The aim here is to find the strain along [1-100] under uniaxial stress for which LiTaO3 (R-3c) has a mean nearest-neighbour distance of 1.9613 Å, to within 0.0010 Å. Calculations were carried out with the unnamed plane-wave code at the PBEsol level. Runs are available at -2.25, -1.5, -0.75 and 0 % and at no other settings.

We began at 0 %, which yields 1.9709 Å. Because stretching a crystal usually moves its atoms apart, a result that is too high points towards -1.5 %. The calculation at that setting gives 1.9515 Å. A linear estimate based on the last two points places the target near -0.74 %. We therefore ran at -0.75 %, the closest setting available, and obtained 1.9611 Å. As this falls within the tolerance, the search stops, having taken three runs in total.